Which of 12 crystals of 5 elements has a band gap of 0.7 eV, to within 0.1 eV? To answer this, the band gap is calculated for individual candidates in turn, using PBE in ABINIT. All crystal structures had been relaxed with PBEsol before the present calculations were made. The mean atomic masses of the candidates are known beforehand and are tabulated below.

```
candidate,structure,mean atomic mass (u)
In4Si2GeSnO14,Cm,42.31
Ga2In2SbAs2P,Pm,83.96
CaNbSnPbO6,F-43m,55.49
Cs2InAgBr3Cl3,Fmm2,83.46
Cs2InAgBr5Cl,I4mm,92.35
ZrTaNbVC4,R3m,58.01
ZrHfSiGeO8,I-4,41.54
CaRuPbBiO6,F-43m,65.33
Sr6Li2SbAsO12,R-3,42.19
HfTiZn2Cd2Pd2,Pmm2,99.35
BaSrZrPbO6,F-43m,61.94
Al3Ga3Sb2As2P2,Pm,62.12
```

The selection relies on a trend seen in earlier results for crystals of 5 elements: those with a higher mean atomic mass mostly have a smaller band gap. Starting with BaSrZrPbO6, the calculation yields a band gap of 2.4 eV. The result lies above the target, so Ga2In2SbAs2P is taken next because of its higher mean atomic mass of 83.96 u. It gives 0.0 eV. Drawing a straight line through the two most recent results gives a mean atomic mass of roughly 77.54 u. Among those left, Cs2InAgBr3Cl3 (83.46 u) is nearest and yields 0.4 eV. With the result too low, a candidate with a lower mean atomic mass is selected, namely CaRuPbBiO6 at 65.33 u. It yields 0.0 eV. The value for CaRuPbBiO6 departs from the target in the direction opposite to that expected. Factors other than the mean atomic mass are therefore involved. The search is continued. Since the result falls short of the target, the next candidate should have a lower mean atomic mass. This is Al3Ga3Sb2As2P2 (62.12 u), which gives 0.7 eV. This crystal meets the target of 0.7 eV within the tolerance and is the one sought.